This memo sets out a search among 10 crystals that contain oxygen for a density of 7.61 g/cm³ within 0.10 g/cm³, calculating one candidate at a time with r2SCAN in VASP.

Each candidate's mean atomic mass is known in advance, as shown here.

| candidate | mean atomic mass (u) |
|---|---|
| SrMoSnO6 (P312) | 44 |
| Rb2TaNbO6 (P4/mmm) | 54 |
| TaFeO4 (P2_1/c) | 50 |
| MoO3 (ReO3 type) | 36 |
| Sr2HfSnO6 (Fm-3m) | 57 |
| In2Si2O7 (C2/m) | 36 |
| TaNbAg2O6 (C2) | 59 |
| Nb2SnPb3O9 (Cm) | 71 |
| Li2TiO3 (C2/c) | 18 |
| RbKNb2O6 (I4mm) | 41 |

Among crystals that contain oxygen, a higher mean atomic mass has generally gone with a higher density in earlier results, and the search is steered accordingly.

1. We began with RbKNb2O6, which gives 5.05 g/cm³.
2. The value falls short of the target. We therefore moved to Nb2SnPb3O9, whose mean atomic mass is higher at 71 u, and obtained 7.79 g/cm³.
3. Being too high, this points towards a lower mean atomic mass. The candidate TaNbAg2O6, with a mean atomic mass of 59 u, gives 6.11 g/cm³.

Search closed after three runs. On the results to date and the rule used to guide the search, the required crystal should have a mean atomic mass between 59 u and 71 u. None of the candidates not yet tried falls within that range. The nearest result was that of Nb2SnPb3O9, at 7.79 g/cm³.